Looking for the right formation energy among crystals that contain zirconium

There are 12 crystals that contain zirconium to choose from, and the target is a formation energy of −0.743 eV/atom, within 0.050 eV/atom. Each candidate gets its own PET-OMat-S calculation in UPET. Previous calculations supply the mean nearest-neighbour distance for all of the candidates, collected here.

| candidate | structure | mean nearest-neighbour distance (Å) |
|---|---|---|
| Zr3Si3N8 | P-6 | 1.84 |
| Zr3VB4 | Pm | 2.12 |
| ZrTiCo4Si4 | C2/m | 2.34 |
| Zr3HfSi4Ge4 | C222 | 2.70 |
| Zr3Hf2N5 | I4/mmm | 2.26 |
| ZrTi2N3 | C2/c | 2.14 |
| ZrFe2Sn | Heusler | 2.70 |
| Zr3Ti3N4 | Cm | 2.12 |
| Zr2CrB2 | P4/mbm | 2.24 |
| Zr2HfTi4TaSi8 | Cm | 2.52 |
| ZrNb4VN6 | P3m1 | 2.19 |
| ZrNi2IrSi4 | Pm | 2.38 |

Earlier results for crystals that contain zirconium show that those with a larger mean nearest-neighbour distance mostly have a higher formation energy as well, which helps guide the choice.

1. A calculation for Zr3Ti3N4 opens the search and yields −1.397 eV/atom.
2. Below the target, then. Next in line is Zr2HfTi4TaSi8, chosen for its larger mean nearest-neighbour distance of 2.52 Å, and it gives −0.768 eV/atom.

This is the crystal the search was looking for, found after two runs.